The density of 12 crystals that contain nickel is calculated one candidate at a time, with r2SCAN in VASP 6.6.1, until one comes within 0.2 g/cm³ of 9.5 g/cm³. Known values of the mean atomic mass for all candidates are given in the table.

```
candidate	mean atomic mass (u)
TaAlNi2 (Heusler)	81.3
Co4NiPdS8 (F-43m)	47.0
Al3NiAg (P3m1)	49.5
MnNiRhPb (F-43m)	105.9
La4NiO8 (Cmmm)	57.1
ZnFe4NiO8 (R3m)	34.0
In2NiAgAu (P3m1)	118.6
YNbNi2Sn2 (R3m)	89.4
Fe4NiCu2Pt (Amm2)	75.5
NiW (P4/mmm)	121.3
MgNi2O4 (spinel)	29.4
Ni2Pd2Si3Ge (Pm)	60.9
```

The choice was guided by a trend found in earlier results for crystals that contain nickel: where the mean atomic mass is higher, the density is mostly higher as well.

Starting with NiW, the calculated value is 15.5 g/cm³. The result lies above the target, so Ni2Pd2Si3Ge, whose mean atomic mass is lower at 60.9 u, is calculated next. It yields 7.3 g/cm³. By a straight line through the last two points, the target corresponds to a mean atomic mass of about 77.1 u. Fe4NiCu2Pt, with 75.5 u, is the closest of the remaining crystals and gives 10.3 g/cm³. Within the set of candidates, the search produced no match. According to the results and the rule governing the search, a mean atomic mass between 60.9 u and 75.5 u would be required. No untried candidate has a value in this interval. The result closest to it was 10.3 g/cm³, for Fe4NiCu2Pt.